Among 10 films with (010) faces, a crystal with a density of states near the Fermi level of 1.115 states/eV per atom ± 0.040 states/eV per atom is sought. Candidates are calculated one after another using Quantum ESPRESSO at the PBE level.

Values of mean nearest-neighbour distance from earlier calculations are given for all candidates in the following table.

```
candidate        crystal structure                     film  mean nearest-neighbour distance (Å)
Pd2SiGe(010)                Pmn2_1                   11.6 Å                               2.4874
ZrTiN2(010)                   Pmmn                    8.9 Å                               2.1267
WMoSi4(010)                   Pmmn                    7.9 Å                               2.5456
Ta2NbC3(010)                  Immm                    6.7 Å                               2.1638
NbW2(010)                     Fmmm                    4.5 Å                               2.6377
MoP2(010)                   Cmc2_1                   16.8 Å                               2.2804
ZrTa2C3(010)                  Pmmn                    6.8 Å                               2.1967
CoNiCu(010)                   Imm2                    9.0 Å                               2.4510
Pt4Si2GePb(010)                  –  12 Å, Pb at the surface                               2.4474
HfVSi4(010)                   Amm2                    3.6 Å                               2.4546
```

In earlier results for films with (010) faces, the mean nearest-neighbour distance and the density of states near the Fermi level mostly rise together: a larger mean nearest-neighbour distance goes with a higher density of states near the Fermi level. This trend is used in selecting the next candidate.

A first calculation for ZrTiN2(010) gave a density of states near the Fermi level of 0.445 states/eV per atom.

To bring the value up, the next pick had a larger mean nearest-neighbour distance. It was Pt4Si2GePb(010), whose mean nearest-neighbour distance was 2.4474 Å, and the result was 0.426 states/eV per atom.

The result for Pt4Si2GePb(010) moved away from the target, contrary to the rule of thumb, so the mean nearest-neighbour distance is evidently not the only factor. The search continues. As the last result is too low, NbW2(010), with a larger mean nearest-neighbour distance (2.6377 Å), was calculated next and gave 1.089 states/eV per atom.

The result lies within the tolerance, and the crystal is taken as the one that was looked for.